## Matching a required electron affinity within films that contain tellurium

We search 10 films that contain tellurium for an electron affinity of 3.932 eV within 0.030 eV, running WC in SIESTA on one candidate after another. The crystal structures come from an earlier relaxation with r2SCAN.

The following table gives the band gap of the candidates, taken from earlier calculations.

```json
[
  {"candidate": "Sn2Te5(010)", "crystal structure": "C2/m", "film": "4.3 Å", "band gap (eV)": 1.05},
  {"candidate": "GeSn4Te4Se(11-20)", "crystal structure": "R3m", "film": "8.7 Å", "band gap (eV)": 0.74},
  {"candidate": "Ge2TeSe(010)", "crystal structure": "Cm", "film": "10.1 Å", "band gap (eV)": 0.85},
  {"candidate": "MgZn4Te5(11-20)", "crystal structure": "R3m", "film": "4.3 Å", "band gap (eV)": 2.32},
  {"candidate": "Cd6TeS5(100)", "crystal structure": "C2", "film": "12.6 Å", "band gap (eV)": 1.38},
  {"candidate": "Ge2Sb2Te5(010)", "crystal structure": "Cm", "film": "12.0 Å", "band gap (eV)": 0.54},
  {"candidate": "Sc2Ge2Te4Se(010)", "crystal structure": "Cm", "film": "11.5 Å", "band gap (eV)": 1.09},
  {"candidate": "Zn5Te4Se(11-20)", "crystal structure": "R3m", "film": "8.5 Å", "band gap (eV)": 1.95},
  {"candidate": "SnPb2Te2Se(11-20)", "crystal structure": "P-3m1", "film": "8.9 Å", "band gap (eV)": 0.77},
  {"candidate": "MgHgTe2(11-20)", "crystal structure": "R3m", "film": "4.6 Å", "band gap (eV)": 2.23}
]
```

Earlier results for films that contain tellurium show that a larger band gap mostly goes with a smaller electron affinity. This guides the choice of the next candidate.

First, Ge2Sb2Te5(010) yields 4.013 eV.

The result exceeds the target. We move to a larger band gap and take GeSn4Te4Se(11-20) (0.74 eV), which yields 3.934 eV.

That value meets the target, which identifies this crystal and ends the search.